Among 10 crystals of three elements, we seek one with a volume per atom of 21.6 Å³, allowing a deviation of 0.7 Å³. Each candidate is calculated separately with PET-OMAD-S, using UPET 0.3.1.

The following table lists the candidates together with their mean atomic masses, which were available beforehand.

<table>
<tr><th>candidate</th><th>structure</th><th>mean atomic mass (u)</th></tr>
<tr><td>GaCuTe2</td><td>R-3m</td><td>97.1</td></tr>
<tr><td>GaAlSb2</td><td>P-4m2</td><td>85.1</td></tr>
<tr><td>Ge2SnC2</td><td>R3m</td><td>57.6</td></tr>
<tr><td>NbVN2</td><td>P-62m</td><td>43.0</td></tr>
<tr><td>Na2PtC2</td><td>P-3m1</td><td>53.0</td></tr>
<tr><td>GaIn5As6</td><td>P31m</td><td>91.1</td></tr>
<tr><td>MgNi3C</td><td>Pm-3m</td><td>42.5</td></tr>
<tr><td>MgCN2</td><td>I-42d</td><td>16.1</td></tr>
<tr><td>AlTlS2</td><td>P6_3/mmc</td><td>73.9</td></tr>
<tr><td>CuAu3Sn4</td><td>P2/m</td><td>141.2</td></tr>
</table>

The choice of candidates followed a trend seen in earlier results for crystals of three elements, where a higher mean atomic mass mostly comes with a larger volume per atom. A first calculation, for MgNi3C, returns 10.7 Å³. Being below the target, this calls for a higher mean atomic mass. The next candidate is therefore GaCuTe2, whose mean atomic mass of 97.1 u leads to 21.8 Å³. This crystal is the one that was looked for, and the search stopped here.